At what strain along [001] under uniaxial stress does the volume per atom of ZnS (zinc blende) reach 18.514 Å³, within 0.010 Å³? We answer this with calculations using LDA in GPAW 26.7.0. Only the following settings are available for runs: -3, -1.5, 0, +1.5 and +3 %.

The run at +3 % comes first and gives 18.582 Å³. Here stretching a crystal usually gives it more volume. With the value so far too high, that places the next run at 0 %, and the result there is 18.447 Å³. The linear estimate from the last two runs is about +1.5 %. The nearest setting we can use is +1.5 %, and it yields 18.514 Å³. We have reached the target of 18.514 Å³ within the tolerance, which ends the search.

For reference, all runs are collected in the following table in the order they were made.

```
strain (%)  volume per atom (Å³)
3                         18.582
0                         18.447
1.5                       18.514
```